Which of 11 crystals that contain aluminium has an effective hole mass of 0.49 mₑ, within 0.02 mₑ? The effective hole mass is calculated with PBEsol in VASP, one candidate at a time.

Earlier calculations give the following values of minimum direct gap for the candidates.

```
candidate    structure  minimum direct gap (eV)
ZnAl4As4S          R3m                    1.279
YSc2Al2N5         I4mm                    0.368
Zr2Al2O7          C2/m                    3.531
Sc2AlInN4        I-4m2                    1.498
Al4As3P          P-4m2                    1.317
Al2CS              R3m                    1.679
Al2CdSe4        spinel                    1.447
ScAl3O6          P-3m1                    4.203
AlGa2N3           C2/c                    1.450
Al4Sb3As           R3m                    0.385
Al2Ga2InAs5      I-4m2                    0.597
```

Earlier results for crystals that contain aluminium show that those with a larger minimum direct gap mostly have a larger effective hole mass. This guides the choice of the next candidate.

First calculated: Al2Ga2InAs5, giving 0.12 mₑ. The result is too low. We move to a crystal with a larger minimum direct gap, Al2CS (1.679 eV), which gives 0.48 mₑ. This crystal is the one that was looked for, so the search stops here.